Runs at different values of the biaxial strain in the (100) plane were performed with PET-OMat-S in UPET in order to bring the strain normal to the plane of Ti2Al3Ru3 (P-4m2) to −2.467 %, within 0.200 %. The settings accessible to the calculations are restricted to -1.6, -0.8, +0.8 and +1.6 %.

The first calculation, at −1.6 %, gives 2.385 %. Because a crystal that is stretched in a plane usually gets thinner across it, and the current value is too high, the search was moved to +0.8 %. There, −1.191 % was obtained. A straight line through the last two results reaches the target at about +1.66 %. The nearest available setting, +1.6 %, gives −2.373 %. The target value, −2.467 %, is thus reached within the tolerance, and the search was stopped.